This entry searches 11 crystals that contain iodine for one with a bulk modulus of 11 GPa, within 1 GPa. Each candidate is calculated in turn with PBEsol in VASP 6.6.1. The mean nearest-neighbour distance of each candidate comes from earlier calculations and is collected in the following table.

| candidate | structure | mean nearest-neighbour distance (Å) |
|---|---|---|
| TlPbI3 | cubic perovskite | 3.3398 |
| Ag4I3Br | Pm-3m | 2.9573 |
| LiI | zinc blende | 2.7420 |
| RbKIBr | P4/mmm | 3.4592 |
| CsTlICl | P4mm | 3.1818 |
| Na2AgI3 | P-3m1 | 3.0983 |
| CsSnI2Cl | P4/mmm | 3.1634 |
| BaHI | P4/nmm | 2.9356 |
| Zn2PI | P3m1 | 2.3965 |
| CsK3I4 | Pm-3m | 3.6137 |
| Cs3RbIBrCl2 | P4/mmm | 3.5297 |

Among crystals that contain iodine, a larger mean nearest-neighbour distance has mostly gone with a lower bulk modulus in earlier results. That is a useful guide for picking the next candidate.

A first calculation for Na2AgI3 yields a bulk modulus of 24 GPa.

That is too high, so the next candidate has a larger mean nearest-neighbour distance: Cs3RbIBrCl2, with 3.5297 Å. It gives 13 GPa.

A linear estimate based on the last two results gives a mean nearest-neighbour distance of about 3.6081 Å. Since CsK3I4 is nearest among those left, at 3.6137 Å, it is calculated next and gives 11 GPa.

This is the crystal that was being looked for, so the search ends here.